At which strain along [010] under uniaxial stress does HfO2 (P2_1/c) attain a mean nearest-neighbour distance of 2.0711 Å (tolerance 0.0020 Å)? This is addressed with PBE calculations performed in VASP 6.6.1. Calculations are available only at the following settings: -3, -1.5, 0, +1.5 and +3 %.

The first setting, 0 %, yields 2.0798 Å.

The current value is too high. Since stretching a crystal usually moves its atoms apart, the next run uses -3 % and gives 2.0632 Å.

Taking the last two results as linear gives about -1.6 % for the target. The nearest available setting is -1.5 %, with 2.0709 Å.

The target of 2.0711 Å is thus reached within tolerance after three runs.